This search runs through 15 crystals that contain aluminium to find a Debye temperature of 487.77 K, allowing 20.00 K. Calculations with MACE-MPA-0 in MACE 0.3.16 are done for one crystal at a time. Listed below is the mean atomic mass, already available, for each candidate.

| candidate | structure | mean atomic mass (u) |
|---|---|---|
| Ti12AlIn3N4 | Im-3m | 50 |
| Al6WO12 | R-3 | 28 |
| Zr3Al3Cu2Pd | P-62m | 65 |
| AlIn2RuO6 | R-3 | 45 |
| TiAlFeCo | F-43m | 47 |
| Al3CuP2S2 | P-4m2 | 34 |
| AlGaAg2S4 | I-42m | 55 |
| ScAlCu2O4 | P-3m1 | 33 |
| Al3CoAg | P3m1 | 50 |
| Al2Ni2CuAg5 | Pm | 77 |
| NaLiAl2Se4 | C222_1 | 50 |
| Al2Ga2SbAs3 | Pm | 67 |
| Ca2AlRuO6 | Fm-3m | 30 |
| La2AlNiO6 | C2/m | 46 |
| AlGaInSb2As | C222 | 88 |

In earlier results for crystals that contain aluminium, the mean atomic mass and the Debye temperature mostly move in opposite directions: a higher mean atomic mass comes with a lower Debye temperature. The search uses this.

Al6WO12 is calculated first and gives a Debye temperature of 721.33 K.

To bring the value down, a candidate with a higher mean atomic mass is taken: AlGaAg2S4, at 55 u. The result is 263.23 K.

The last two results, taken on a straight line, point to a mean atomic mass near 42 u. The next candidate is therefore AlIn2RuO6, at 45 u, which gives 448.34 K.

Since the value is too low, the search moves to a lower mean atomic mass. ScAlCu2O4, with 33 u, gives 479.61 K.

The target was 487.77 K. This crystal meets it within the tolerance, so the search stops here.